### Searching crystals of space group P4/mbm for one with a wanted elastic constant C33

Finding which of the 8 crystals of space group P4/mbm has an elastic constant C33 of 213.50 GPa, within 5.00 GPa, meant calculating the candidates one after the other, which I did with SevenNet-0 in SevenNet 0.13.0. The following table gives the volume per atom of all the candidates, as found in earlier calculations.

<table>
<tr><th>candidate</th><th>volume per atom (Å³)</th></tr>
<tr><td>Rb2ClF</td><td>28.95</td></tr>
<tr><td>Ti2TaSi2</td><td>15.37</td></tr>
<tr><td>Ti2WSi2</td><td>15.01</td></tr>
<tr><td>CoRe2B2</td><td>10.19</td></tr>
<tr><td>Ti2MoGe2</td><td>15.88</td></tr>
<tr><td>Mg2Ni2Sn</td><td>16.57</td></tr>
<tr><td>Ga2Ni2Sn</td><td>15.00</td></tr>
<tr><td>SrRuO3</td><td>12.56</td></tr>
</table>

For crystals of space group P4/mbm, earlier results show the volume per atom and elastic constant C33 mostly move in opposite directions: where the volume per atom is larger, the elastic constant C33 is mostly lower. That guided the choice.

The search began with Ti2MoGe2, at 161.01 GPa.

The value fell short, so I went on to SrRuO3, whose volume per atom of 12.56 Å³ is smaller. It came out at 214.46 GPa.

This is therefore the crystal the search was meant to find, reached after two runs.